The task was to find the pressure at which the mean nearest-neighbour distance of MgCdSn2O4 (Pm) reached 2.053 Å, within 0.002 Å. This was answered with calculations using PBE+D3(BJ) in VASP 6.6.1. Runs could be carried out only at 0, 4, 8 and 12 GPa.

We started at 0 GPa, which gave 2.086 Å. So far the value had been too high. It is established that pressure usually brings the atoms closer together, so 8 GPa was chosen for the next run, and it gave 2.053 Å. The value fell within the tolerance around the target of 2.053 Å, which ended the search.